The task is to find the pressure at which In3Ni2 (P-3m1) has a lattice parameter a of 4.185 Å, to within 0.008 Å, using calculations with PBEsol in VASP 6.6.1. For this task, the runs have been set up at 0, 4, 8 and 16 GPa and at no other settings.

We begin with a run at 0 GPa, which gives 4.351 Å.

Our current result is too high, and we know that pressure usually shortens the lattice parameters. This tells us which side of the range to search, and the next run, with 8 GPa, gives 4.258 Å.

The linear estimate based on the last two runs is about 14.3 GPa. Since 16 GPa is the nearest setting we have, we run there and find 4.187 Å.

This result is within the tolerance, which completes the search.